**A search over the thickness of a film with (11-20) faces for a target electron affinity of MgZn3Se2S2 (P3m1)**

Using VASP at the PBEsol level, I search for the thickness of a film with (11-20) faces that brings the electron affinity of MgZn3Se2S2 (P3m1) to 3.46 eV, with a tolerance of 0.02 eV. The settings available to me were 3.9, 5.9, 7.8 and 9.8 Å, and I have no results in between.

I start at 9.8 Å and obtain 3.60 eV. My first result, obtained at one limit of the settings, exceeded the target. With only one direction left to explore, I ran 7.8 Å next and obtained 3.56 eV. Moving on in the same direction to 3.9 Å, since the last step fell short, I find 3.26 eV. Because the target falls between the values at 3.9 Å and 7.8 Å, the next run is at 5.9 Å. The result is 3.46 eV. The result agrees with 3.46 eV within the tolerance, which concluded the search. In total I made four runs.